**A target transverse speed of sound among crystals that contain cadmium**

One of 11 crystals that contain cadmium is to be found whose transverse speed of sound is 2.286 km/s, to within 0.080 km/s. PBE+D3(BJ) calculations in SIESTA 5.4.2 treat one candidate at a time.

The mean atomic mass of each candidate is already known:

| candidate | mean atomic mass (u) |
|---|---|
| CdTe (zinc blende) | 120 |
| CdZnS2 (P3m1) | 60 |
| Mg3CdO4 (Pm-3m) | 31 |
| ZnCdSe2 (P3m1) | 84 |
| MgCdO2 (P4/mmm) | 42 |
| ZnCdHgS3 (P3m1) | 79 |
| Cs2CdF4 (I4/mmm) | 65 |
| Cs2CdCl2F2 (I4/mmm) | 70 |
| Zn3CdO4 (P-43m) | 47 |
| CdSe (wurtzite) | 96 |
| Cd4S3O (P-43m) | 70 |

In earlier results for crystals that contain cadmium, mean atomic masses and transverse speeds of sound mostly move in opposite directions. A higher mean atomic mass thus suggests a lower transverse speed of sound.

Starting with Cs2CdF4, the calculation gives 1.680 km/s. The value falls short of the target, so the choice moves to a lower mean atomic mass. Zn3CdO4 (47 u) gives 2.245 km/s. This matches the target of 2.286 km/s, so this crystal is the one sought. The search ends after two runs.